## A crystal with a set mean nearest-neighbour distance, sought among crystals that contain hafnium

Among 13 crystals that contain hafnium, we seek one with a mean nearest-neighbour distance of 1.90 Å (within 0.03 Å). Candidates are calculated singly, with PET-MAD-S 1.6 in UPET 0.3.1, until one meets this.

The mean atomic mass is already known for every candidate and is listed in the table below.

| candidate | structure | mean atomic mass (u) |
|---|---|---|
| Hf6CN5 | P-3m1 | 96 |
| ZrHfCN | P-6m2 | 74 |
| ScHfVW2Mo | Cm | 123 |
| Zr2HfTiN4 | I4/mmm | 58 |
| HfSi5C6 | P3m1 | 33 |
| HfTiW2O8 | Pmmm | 60 |
| HfSi3C4 | P3m1 | 39 |
| HfPtGe | half-Heusler | 149 |
| HfTaN2 | P-6m2 | 97 |
| HfTi2CN2 | P3m1 | 52 |
| HfH2 | fluorite | 60 |
| HfTaN2 | R3m | 97 |
| HfWO4 | I-4m2 | 71 |

For crystals that contain hafnium, previous results indicate that the mean nearest-neighbour distance is mostly larger where the mean atomic mass is higher. The search makes use of this when choosing the next crystal. Starting with HfTaN2 (R3m), we obtain a mean nearest-neighbour distance of 2.05 Å. Since the value exceeds the target, the next candidate should have a lower mean atomic mass. This is ZrHfCN, at 74 u, which yields 2.27 Å. Here the rule of thumb fails, as ZrHfCN is further from the target. Since mean atomic mass is not all that counts, we proceed with the search. As the result lies above the target, the next choice is HfSi5C6, with a lower mean atomic mass of 33 u. It gives 1.91 Å. This crystal is therefore the one we were looking for, and no further candidates need checking.